### Search over biaxial strain in the (11-20) plane for a given mean nearest-neighbour distance of GaInAsN (P3m1)

For GaInAsN (P3m1), the biaxial strain in the (11-20) plane is varied until the mean nearest-neighbour distance is within 0.001 Å of 2.132 Å. The runs use r2SCAN in VASP. Only the following settings can be computed: -1, -0.5, 0, +0.5 and +1 %.

At 0 %, the first calculation gives 2.137 Å.

So far the result is too high. It is known that stretching a crystal usually moves its atoms apart. This points to -1 % as the next setting, and it gives 2.128 Å.

The linear estimate from the last two runs is about -0.56 %. The closest setting that can be run is -0.5 %, and it gives 2.132 Å.

The result lies close enough to the target of 2.132 Å, so no further run is needed.